### The effective hole mass of ZrHf2TiO8 (Pmm2) as a function of biaxial strain in the (001) plane

For ZrHf2TiO8 (Pmm2), we seek the biaxial strain in the (001) plane giving an effective hole mass of 2.47 mₑ, with a tolerance of 0.02 mₑ, from PBEsol calculations carried out in CP2K. Calculations are available only at -2, -1, 0, +1 and +2 %.

A first run at 0 % returns 2.62 mₑ.

The value is too high. One run cannot indicate the direction, so we add a second run at +2 %, which gives 2.40 mₑ.

The linear estimate from the last two runs places the target near +1.4 %. We run at +1 %, the closest available setting, and obtain 2.51 mₑ.

Although 2.47 mₑ falls between the results for the adjacent settings +1 % and +2 %, neither lies within the tolerance. The closest result is 2.51 mₑ, from +1 %. A linear estimate between the two places the target at about +1.4 %.